Which share of Ti replaced by Nb gives Ti3Al5Co4 (Pm) a volume per atom of 13.664 Å³, within 0.030 Å³? We find out by calculation with r2SCAN in the unnamed plane-wave code. Runs are available only at 0, 33.3, 66.7 and 100 %.

First run: at 0 %, the result is 13.335 Å³.

The search starts at the edge of the range of settings. That first value is already too low. So every remaining candidate lies on one side. Next comes 66.7 %. The result is 13.663 Å³. This meets the target within the tolerance. The search took two runs.